Here is how I searched 12 crystals that contain boron for a mean nearest-neighbour distance of 2.32 Å, to within 0.04 Å. Each candidate was calculated separately with r2SCAN in GPAW. The table below gives the mean atomic mass of each candidate, known before the search.

```
candidate,structure,mean atomic mass (u)
TaGe2B,P3m1,84.25
Ta3NbB4,Pm-3m,84.87
AlB3P4,P-43m,22.91
InBSb2,C222,92.29
InBN2,P-4m2,38.41
Ta6WB7,C2/m,96.09
BAsO4,I-4,24.95
GaB2As3,P3m1,52.68
AlGa2BSb4,Cm,83.03
MgB,P6_3/mmc,17.56
TlPd6BBi,P-6,118.08
VBO4,I-4,20.96
```

For crystals that contain boron, previous results suggest that a higher mean atomic mass tends to mean a larger mean nearest-neighbour distance, and I picked candidates accordingly.

The first candidate was TaGe2B. Its mean nearest-neighbour distance is 2.27 Å.

Too low. Next I took InBSb2, whose mean atomic mass is higher (92.29 u), and got 2.58 Å.

The last two points, on a straight line, suggest a mean atomic mass of about 85.55 u. Among those left, Ta3NbB4 is nearest with 84.87 u. It came out at 2.30 Å.

That makes this the crystal I was after, matching 2.32 Å closely enough.